# Setting the strain along [0001] under uniaxial stress to match a wanted uniaxial stress for Ga2CS (R3m)

At what strain along [0001] under uniaxial stress does Ga2CS (R3m) reach a uniaxial stress of −1.799 GPa, to within 0.300 GPa? To find out, we run PBE calculations in ABINIT at several settings. The settings available for a run are -2, -1, +1 and +2 %, and nothing in between.

Running at −1 % first, we obtain −1.071 GPa. The current result is too high. It is known that more stretching needs more tensile stress, so the search continues with −2 %. This gives −2.367 GPa. This search finishes without a setting inside the tolerance. The target of −1.799 GPa sits between the results of the neighbouring settings −2 % and −1 %. The better of the two is −2 %, giving −2.367 GPa, and a straight line between them meets the target at roughly −1.6 %.